# Finding the biaxial strain in the (001) plane that gives ZrHfN2 (P4/mmm) a chosen density

We asked at which biaxial strain in the (001) plane the density of ZrHfN2 (P4/mmm) reaches 10.09 g/cm³, to within 0.03 g/cm³, and answered this with MS2 calculations in VASP. The setting can take only the values 0, +1, +2 and +3 %, and no other values were available for the calculations.

A first run at +2 % gives 10.26 g/cm³.

Our value is too high. We know that stretching a crystal usually lowers its density, so the next setting to try is +3 %, and it yields 10.10 g/cm³. This value is close enough to the target of 10.09 g/cm³, and no further runs are needed.